# Finding the share of Na replaced by K that gives NaBr (rock salt) a target longitudinal speed of sound

The question here is at which share of Na replaced by K the longitudinal speed of sound of NaBr (rock salt) reaches 3.09 km/s, within 0.01 km/s. We answer it with PBEsol calculations in VASP. Calculations are possible at 0, 25, 50, 75 and 100 %, and at no other settings.

The first run, at 100 %, gives 3.07 km/s. With the first run at the end of the range already too low, every remaining candidate lies on one side. The workflow picks 50 % and obtains 3.21 km/s. We now know the target falls between 50 % and 100 %. At 75 %, between the two, we get 3.13 km/s. Between 75 % and 100 %, two adjacent settings, the result crosses 3.09 km/s, but neither lands within the tolerance. The nearest result is 3.07 km/s, from 100 %. Interpolating linearly between them gives an estimate of about 92 %.